Question: at which biaxial strain in the (010) plane does the volume per atom of MgAl2O4 (Imma) reach 9.74 Å³, within 0.03 Å³? I answer it with PBE calculations in the unnamed code. The settings available to me are -1.2, 0, +1.2 and +2.4 %, and no others.

At 0 % the first run gives 9.57 Å³. Stretching a crystal usually gives it more volume. With the current value too low, that points me to +1.2 %, and the run there gives 9.74 Å³. This is close enough to 9.74 Å³, and the search ends.